# Biaxial strain in its plane and the mean nearest-neighbour distance of Al2BN3 (single layer)

The target was a mean nearest-neighbour distance of 1.592 Å, within 0.003 Å, for Al2BN3 (single layer), to be reached by choosing the biaxial strain in its plane. The calculations were done with PBEsol in GPAW. The calculations could be set up only at the following settings: -2, -1, 0, +1 and +2 %.

A first run was made at 0 %, giving 1.579 Å. The last value was too low. The next setting, +2 %, was taken from the side indicated by the fact that stretching a crystal usually moves its atoms apart, and the run gave 1.609 Å. The straight line through the two latest points met the target at about +0.9 %. At +1 %, the nearest available setting, the result was 1.594 Å. This met the target within the tolerance. In all, three runs were made.